Target: an effective electron mass of 2.057 mₑ, within 0.040 mₑ. Candidates: 13 crystals of space group Cm. Each is calculated in turn with r2SCAN in VASP 6.6.1. Earlier calculations give the band gap for every candidate. The table lists them.

```
candidate       band gap (eV)
Ge2Bi2Te4S               0.58
Zn4TeS3                  1.39
Ge5SnC6                  1.66
Al4GaB3As8               0.78
In4Te5S                  0.93
MgCd2HgS4                1.52
Al2Ga2InSb5              0.83
Hf4TeSe2S5               0.33
Al5Ga6InSb9As3           0.61
La5ScO9                  4.19
AlGaSb4N6                1.33
NaLiY2Se4                1.79
ScAl2Ga3N6               3.22
```

Earlier results cover crystals of space group Cm. Within this group, the effective electron mass is mostly larger when the band gap is larger. This trend guides the next choice.

The first calculation is for AlGaSb4N6. The result is 1.060 mₑ. Since the value is too low, La5ScO9 follows. Its band gap of 4.19 eV is larger. The calculation gives 2.075 mₑ. This crystal is the one sought. The search ends after two runs.